The volume per atom of NbMo2Se3S3 (P3m1) is to be brought to 20.118 Å³, within 0.030 Å³. The required biaxial strain in the (0001) plane is found by runs with r2SCAN+D3(BJ), done in VASP. No settings other than 0, +0.75, +1.5 and +2.25 % can be used for the runs.

A first run at 0 % gives 19.413 Å³. The present value is too low. The side to search is set by a known relation: stretching a crystal usually gives it more volume. Accordingly +1.5 % is used. It yields 19.873 Å³. A straight line through the last two results points to about +2.30 %. The closest available setting, +2.25 %, gives 20.105 Å³. With this, the tolerance is met after three runs. No further runs are made.